# Target volume per atom for Cu4O3 (I4_1/amd): search over biaxial strain in the (001) plane

The biaxial strain in the (001) plane is sought at which Cu4O3 (I4_1/amd) has a volume per atom of 11.86 Å³, to within 0.03 Å³. The volume per atom is calculated with PET-OMat-S using UPET. Calculations are available only at the following settings: -4.5, -3, -1.5 and 0 %.

The first run, at 0 %, gives 12.22 Å³. It is known that stretching a crystal usually gives it more volume. As the value was too high, the search moved to -1.5 %, and the result was 12.04 Å³. A straight line through the last two runs reaches the target at about -3.0 %. The nearest available setting is -3 %, which gives 11.86 Å³. This is within the tolerance, and the search was stopped after three runs.